For SiGe (zinc blende), the biaxial strain in the (001) plane is changed until the mean nearest-neighbour distance is 2.3904 Å, within 0.0010 Å. All runs are done with PBEsol in ABINIT. Only the values -1, -0.5, 0, +0.5 and +1 % can be sampled in the calculations.

At 0 %, the first run gives 2.3985 Å. The last value was too high. It is known that stretching a crystal usually moves its atoms apart. This points to -1 % as the next setting. The run gave 2.3886 Å.

The results at -1 % and 0 % bracket the target. A run at -0.5 %, between them, gives 2.3935 Å. None of the available settings fits. The target of 2.3904 Å lies between the results of the neighbouring settings -1 % and -0.5 %. Neither is close enough. The best is -1 %, which gives 2.3886 Å. By a straight line, the target would be reached at about -0.82 %.